## Tuning the net spin moment per atom of K2ReCl2F4 (P4/mmm) by varying the pressure

At what pressure does the net spin moment per atom of K2ReCl2F4 (P4/mmm) reach 0.35 μB, to within 0.01 μB? We answer this with calculations using PBE in VASP 6.6.1. Calculations can only be run at the following settings: 0, 1.5, 3, 4.5 and 6 GPa.

We start at 0 GPa, which gives 0.39 μB. At the extreme setting the value is too high. With no setting further out to try, the search has to continue on the opposite side, and 1.5 GPa is the next candidate. Its result is 0.32 μB. Neither 0 GPa nor 1.5 GPa gives a result within the tolerance, even though the target of 0.35 μB lies between them and they are adjacent settings. The closest result is that of 1.5 GPa, namely 0.32 μB, and a linear estimate places the target at about 0.9 GPa.